**A screen of crystals that contain selenium for a given minimum direct gap**

This record asks which of 12 crystals that contain selenium has a minimum direct gap of 0.916 eV, to within 0.090 eV. The minimum direct gap is calculated for one candidate at a time with vdW-DF-cx in SIESTA.

The mean atomic mass of each candidate is already known and is listed below.

\begin{tabular}{lrr}
\hline
candidate & structure & mean atomic mass (u) \\
\hline
Ba3SiSe & P3m1 & 103.81 \\
MgZnSe2 & P3m1 & 61.91 \\
Pb2TeSe & R-3m & 155.24 \\
Cs5NaSe3 & P-62m & 102.72 \\
WMoTeSe3 & P3m1 & 107.38 \\
Ca2MgSe3 & Cc & 56.90 \\
GaInSe2 & P6\_3mc & 85.62 \\
Sr3SeO2 & I4/mmm & 62.30 \\
Zn2SeS & Pmn2\_1 & 60.45 \\
LiTaCu2Se4 & P-42m & 78.86 \\
As2Se3 & C2/m & 77.35 \\
MgSe & zinc blende & 51.64 \\
\hline
\end{tabular}

Among crystals that contain selenium, a higher mean atomic mass has mostly gone with a smaller minimum direct gap in earlier results. The search used this as a guide.

A first calculation for Pb2TeSe returns 0.625 eV. The value is below the target, so WMoTeSe3 is chosen for its lower mean atomic mass of 107.38 u. Its result is 0.887 eV. That matches 0.916 eV closely enough, so the search stops after two runs.